The task is to find the biaxial strain in the (001) plane at which InN (rock salt) has a volume per atom of 13.101 Å³, to within 0.020 Å³. The calculations use PBE in CP2K 2026.2. The calculations can be set up for the following settings and no others: -2.25, -1.5, -0.75 and 0 %.

At 0 %, the first calculation yields 13.222 Å³. It is known that stretching a crystal usually gives it more volume. The value so far is too high, so the next run uses -0.75 %, with a result of 13.114 Å³. This falls within the tolerance. The search is complete after two runs.